## Step by step: choosing the biaxial strain in the (100) plane for a wanted density in AlGa2N3 (Cm)

Here we want to know what biaxial strain in the (100) plane brings the density of AlGa2N3 (Cm) to 5.27 g/cm³, within a tolerance of 0.01 g/cm³. Each step is a calculation with PBE using VASP. In this tutorial, the only settings we can run are -4.5, -3, -1.5 and 0 %.

To begin, a run at 0 % yields 5.07 g/cm³. So far the value is too low. Since stretching a crystal usually lowers its density, the next setting should lie on the side this points to, so we try −1.5 %. It gives 5.17 g/cm³. Next, we draw a straight line through the last two points. It meets the target near −3.0 %, so we run at −3 %, the closest setting, and get 5.27 g/cm³. Here the result matches the target of 5.27 g/cm³ within the tolerance, and the search ends.